**Candidate crystals that contain lead for a prescribed maximum zone-centre phonon frequency without LO shift**

Among 15 crystals that contain lead, the aim is to find one with a maximum zone-centre phonon frequency without LO shift of 183.96 cm⁻¹, within 20.00 cm⁻¹. The maximum zone-centre phonon frequency without LO shift is calculated with SevenNet-0 in SevenNet 0.13.0, one candidate at a time.

The table below lists the bulk modulus for each candidate. These values come from earlier calculations.

```
candidate	bulk modulus (GPa)
NaPbO2 (P4/mmm)	78.7
Zr2SnPbO6 (P4/mmm)	161.0
SnPb6Se7 (R-3)	41.5
Ba4Sn3PbO12 (Im-3m)	123.8
Li2Ta2PbO7 (I4/mmm)	108.9
Sr2ZrPbO6 (P4mm)	104.5
HfSnPb2O6 (P4/m)	157.0
Cu2SnPbTe4 (I-4)	36.2
SrTi2PbO6 (I4mm)	66.0
Pb3Se2S (P-3m1)	44.1
InFe2Co4Pb (R-3m)	178.4
ZnPdPb2O6 (R3)	104.4
ZnCu2PbS4 (I-42m)	62.3
CdPbSeS (R3m)	57.4
BaSn2PbO6 (P4/mmm)	143.1
```

The choice among candidates rests on a trend seen earlier for crystals that contain lead. There, a higher maximum zone-centre phonon frequency without LO shift mostly accompanies a higher bulk modulus.

For the first candidate, ZnPdPb2O6, the maximum zone-centre phonon frequency without LO shift is 466.53 cm⁻¹. Since the result is too high, a candidate with a lower bulk modulus is chosen. CdPbSeS has a bulk modulus of 57.4 GPa and gives 206.87 cm⁻¹. Too high a value calls for a lower bulk modulus. The candidate Pb3Se2S, with 44.1 GPa, is calculated next and gives 191.29 cm⁻¹. It meets the target of 183.96 cm⁻¹ within the tolerance. The search ends after three runs.